**Screening crystals of space group R-3m that contain copper for a chosen bulk modulus**

The search covers 9 crystals of space group R-3m that contain copper, looking for a bulk modulus of 179 GPa within 7 GPa, and each candidate is calculated individually with SevenNet-l3i5 in SevenNet.

The candidates and their formation energies, as obtained in earlier calculations, are as follows:

```json
[
  {"candidate": "AlCuSe2", "formation energy (eV/atom)": -0.486},
  {"candidate": "CoCu", "formation energy (eV/atom)": 0.125},
  {"candidate": "CuIr", "formation energy (eV/atom)": 0.126},
  {"candidate": "CuRu3", "formation energy (eV/atom)": 0.169},
  {"candidate": "Cu3AuO2", "formation energy (eV/atom)": -0.325},
  {"candidate": "CuScO2", "formation energy (eV/atom)": -2.375},
  {"candidate": "Al4CuRu", "formation energy (eV/atom)": -0.306},
  {"candidate": "Cu3Ag2", "formation energy (eV/atom)": 0.090},
  {"candidate": "Co2Cu3", "formation energy (eV/atom)": 0.020}
]
```

The choice of candidates is guided by earlier results for crystals of space group R-3m that contain copper, in which a higher formation energy has mostly gone together with a higher bulk modulus.

The search begins with Cu3AuO2, for which the bulk modulus is 80 GPa. Being too low, this calls for a candidate with a formation energy that is higher. CuIr, at 0.126 eV/atom, gives 244 GPa. A linear estimate from the last two results points to a formation energy of roughly −0.053 eV/atom. The nearest remaining crystal is Co2Cu3 (0.020 eV/atom), and its result is 184 GPa. This is the crystal we were looking for, so the search stops here.